# Finding the pressure that gives HfSnPb2O6 (P4/mmm) the required minimum direct gap

The question is at which pressure the minimum direct gap of HfSnPb2O6 (P4/mmm) reaches 2.485 eV, within 0.002 eV. We answer it with PBE calculations in CP2K 2026.2. Keep in mind that the geometries come from an earlier relaxation with r2SCAN. Keep in mind that the calculations are available at 0, 5, 10, 15 and 20 GPa and at no other settings.

Starting at 0 GPa, we obtain 2.401 eV.

We began at the edge of the range of settings, and the value fell short. The search can only continue on the remaining side, and the next candidate is 5 GPa, giving 2.449 eV.

Fitting a straight line to the last two runs gives about 8.8 GPa. The nearest available setting, 10 GPa, yields 2.471 eV.

A straight line through the last two runs reaches the target at about 13.2 GPa. The nearest available setting is 15 GPa, which gives 2.482 eV.

Right direction, not far enough. At 20 GPa, further along, we get 2.486 eV.

This falls inside the tolerance, so no further runs are needed. In total the search took five runs.

Exactly 2.485 eV corresponds, by interpolation between the runs, to about 18.75 GPa.